## Locating a desired change in volume per atom among arsenic-doped crystals

To find a crystal with a change in volume per atom of −1.8 % (tolerance 0.2 %) among 11 arsenic-doped crystals, we calculated candidates individually with GFN1-xTB in tblite 0.8.0.

For each candidate, the table below lists the distance to the site's neighbours from earlier calculations.

```
candidate,crystal structure,defect,mean distance to neighbours (Å)
Si6GeSn,P-42m,"As-doped, cell of 32 atoms",2.48
WS2,P6_3/mmc,"As-doped, +2.4% biaxial strain in the (0001) plane, cell of 24 atoms",2.52
PtS,P4_2/mmc,"As-doped, −1% biaxial strain in the (001) plane, cell of 32 atoms",2.38
W4Se5S3,Cm,"As-doped, cell of 24 atoms",2.55
Ti6C5N,C2/m,"As-doped, cell of 36 atoms",2.37
SiC5,P3m1,"As-doped, +0.75% biaxial strain in the (0001) plane, cell of 54 atoms",1.92
BeSe,wurtzite,"As-doped, −3% biaxial strain in the (0001) plane, cell of 36 atoms",2.20
NbW3S8,Pmm2,"As-doped, cell of 24 atoms",2.53
Si3Ge2Sn,P3m1,"As-doped, cell of 24 atoms",2.54
Si7Ge,R3m,"As-doped, +1% biaxial strain in the (0001) plane, cell of 32 atoms",2.47
AlP,I-4m2,"As-doped, −0.8% biaxial strain in the (001) plane, cell of 54 atoms",2.45
```

The choice of the next candidate was based on earlier results for arsenic-doped crystals, in which a larger distance to the site's neighbours mostly accompanies a smaller change in volume per atom.

For As-doped BeSe, the first candidate, the calculated change in volume per atom is 0.2 %.

Being too high, the value calls for a larger distance to the site's neighbours. For As-doped AlP, with 2.45 Å, the result is 0.0 %.

Next, As-doped W4Se5S3 was chosen for its larger distance to the site's neighbours of 2.55 Å, since the previous value was too high. It yields −2.8 %.

From the last two results, a straight line meets the target at a distance to the site's neighbours of roughly 2.51 Å. Among those left, As-doped WS2 is nearest with 2.52 Å, and its result is −1.9 %.

This crystal is therefore the one sought, and the search ended after four runs.